Here we search for the pressure that brings the volume per atom of Nb3Sb (Pm-3n) to 17.18 Å³, to within 0.04 Å³. Each trial is a calculation with PBEsol in the unnamed plane-wave code. Only 0, 3, 6 and 9 GPa are available as settings for the runs, and any answer must be chosen from among them.

A first run at 6 GPa gives us 17.42 Å³.

Because the current value is too high, we need to push it the other way. Here a basic physical fact helps: pressure lowers the volume per atom. Following it, we choose 9 GPa and obtain 17.18 Å³. The result lies within the tolerance, which means the search is finished. Reaching 17.18 Å³ took two runs.